# Dependence of the film height of WMoO6 (single layer) on biaxial strain in its plane

A target film height of 6.41 Å for WMoO6 (single layer), within 0.03 Å, is approached by varying the biaxial strain in its plane, with each run computed using PBE in SIESTA. Runs could be performed at -3, -1.5, 0, +1.5 and +3 % only.

A value of 6.32 Å results from the initial calculation at +3 %. The value from the first run at an extreme setting was found to be too low, which left settings on one side only. +1.5 % was taken next and gave 6.40 Å. The target of 6.41 Å is thus met within the tolerance, and no further runs were required.